**Dependence of the strain normal to the plane of C (R-3m) on biaxial strain in the (0001) plane**

For C (R-3m), we seek the biaxial strain in the (0001) plane at which the strain normal to the plane comes to 0.49 % within 0.05 %, using LDA calculations in CP2K 2026.2. Calculations are available only at -1.6, -0.8, +0.8 and +1.6 %, so the answer must be chosen from these settings.

The first run, at -0.8 %, gives -0.23 %. The value is below the target. As a single point gives no direction, the next run is at -1.6 %, which yields -0.52 %. The change took the value further from the target, so the next setting, +1.6 %, lies on the other side. It yields 0.52 %. The result is within the tolerance, which ends the search after three runs.